Dependence of the transverse speed of sound of Ga3InSb4 (Pmm2) on the share of Ga replaced by Al

Calculations with MACE-MPA-0, performed in MACE, are used to find the share of Ga replaced by Al at which Ga3InSb4 (Pmm2) has a transverse speed of sound of 2.12 km/s, allowing a deviation of 0.01 km/s. Calculations are available only at the settings 0, 33.3, 66.7 and 100 %.

The initial run is made at 0 % and gives 2.08 km/s. The result of the first run, made at an end of the range, is too low. Only settings on one side are left, and 66.7 % comes next, giving 2.19 km/s. A straight line fitted to the previous two runs crosses the target at about 24 %. The next calculation uses the closest available setting, 33.3 %, and yields 2.13 km/s. This meets the target of 2.12 km/s within the tolerance, and the search concludes after three runs.

The following table summarizes every run in the order in which it was performed.

| share replaced (%) | transverse speed of sound (km/s) |
|---|---|
| 0 | 2.08 |
| 66.7 | 2.19 |
| 33.3 | 2.13 |